Which biaxial strain in the (0001) plane gives LuYAl2O6 (P-3m1) a band gap of 3.49 eV, within 0.01 eV? We address this with PBE calculations in VASP. Calculations are available only at -1.6, -0.8, 0, +0.8 and +1.6 %.

We begin with 0 %, which gives 3.60 eV. This value is too high. One run does not show the direction, so we try -1.6 %. It gives 3.72 eV. A linear estimate from the last two runs points to about +1.47 %. We run the closest available setting, +1.6 %. This yields 3.49 eV. It matches 3.49 eV within the tolerance. The search ends after three runs.

All runs are listed below in the order in which they were made.

\begin{tabular}{lr}
\hline
strain (\%) & band gap (eV) \\
\hline
0 & 3.60 \\
-1.6 & 3.72 \\
1.6 & 3.49 \\
\hline
\end{tabular}